A mean nearest-neighbour distance of 2.441 Å, to within 0.009 Å, is wanted from among 10 crystals that contain cobalt. The mean nearest-neighbour distance is worked out in VASP with TPSS, one crystal at a time.

Each candidate's mean atomic mass is known beforehand. The values are as follows.

| candidate | structure | mean atomic mass (u) |
|---|---|---|
| Mn2CoPt | P4/mmm | 91 |
| MnFeCoPt | P4mm | 91 |
| Al10CoMo | R-3 | 35 |
| Mn2CoPd | P4/mmm | 69 |
| CoAu | P4/mmm | 128 |
| BeCo | CsCl type | 34 |
| Mn2CoNi | P4/mmm | 57 |
| CoRuSi2 | P4/mmm | 54 |
| CoNiIrW | Pmmm | 123 |
| MnCoNiPt | Pmmm | 92 |

For crystals that contain cobalt, earlier results link a higher mean atomic mass with a larger mean nearest-neighbour distance in most cases. That trend steers the choice of candidate.

The first candidate is Mn2CoNi, with a mean nearest-neighbour distance of 2.475 Å.

Too high. The next candidate should have a lower mean atomic mass, so CoRuSi2 (54 u) is tried. It gives 2.438 Å.

Having found the crystal that meets the target, the search stops after two runs.